Among 15 crystals of four elements, we look for one whose effective electron mass comes to 0.42 mₑ, with a tolerance of 0.04 mₑ. We compute the effective electron mass candidate by candidate, using SCAN in VASP. Earlier calculations give the band gap of each candidate, as listed below.

| candidate | band gap (eV) |
|---|---|
| ScGaB2N4 (P-42m) | 2.685 |
| Mg4SiSnO8 (F-43m) | 3.905 |
| BaTi2PbO6 (Amm2) | 2.588 |
| SrCaZr2O6 (Fm-3m) | 3.877 |
| AlIn2SbP2 (Imm2) | 0.580 |
| SrAlSnH (P3m1) | 0.773 |
| K2IBrO6 (R3m) | 3.285 |
| InB2PN2 (P3m1) | 0.631 |
| BaHfN2O8 (P-3m1) | 3.702 |
| HfSnPb2O6 (Fm-3m) | 2.956 |
| Mg3SiSn2N6 (P31m) | 0.304 |
| CaZr2PbO6 (P4/mmm) | 3.165 |
| LuYAl2O6 (R32) | 5.981 |
| Li2InRhO4 (P-3m1) | 0.886 |
| ScAlIn2O6 (Cm) | 2.835 |

Earlier results for crystals of four elements show that those with a larger band gap mostly have a larger effective electron mass. I use this to guide the choice.

The first candidate is InB2PN2, and its effective electron mass is 0.23 mₑ.

The value falls short of the target. We therefore try Li2InRhO4, which has a larger band gap of 0.886 eV, and obtain 0.44 mₑ.

The result falls within the tolerance, so this is the crystal the search is after.